To find which of 11 crystals that contain boron has an effective electron mass of 0.24 mₑ within 0.03 mₑ, calculations with r2SCAN+rVV10 in VASP were carried out candidate by candidate. For each candidate, the minimum direct gap is known from previous calculations and is shown in the table below.

| candidate | minimum direct gap (eV) |
|---|---|
| B2S3 (P3_121) | 2.50 |
| Sc2PbB2O7 (R32) | 4.54 |
| AlB2SbN2 (Cm) | 1.43 |
| AlBN2 (Aem2) | 3.87 |
| InBN2 (Pmm2) | 0.47 |
| GaB5P3N3 (Amm2) | 0.79 |
| YGa2BN4 (P3m1) | 1.98 |
| AlBN2 (Pmma) | 3.11 |
| BaAl2B2O7 (R32) | 5.16 |
| LiMgBO3 (C2/c) | 5.54 |
| GaB2N3 (Fmm2) | 4.12 |

For crystals that contain boron, earlier results indicate that the effective electron mass is mostly larger where the minimum direct gap is larger. This was taken into account when the candidates were chosen.

1. The first candidate is AlB2SbN2, whose effective electron mass was calculated as 0.38 mₑ.
2. The target having been exceeded, GaB5P3N3 was chosen for its smaller minimum direct gap of 0.79 eV. Its calculation gave 0.23 mₑ.

The search was accordingly concluded, this crystal being the one that was looked for.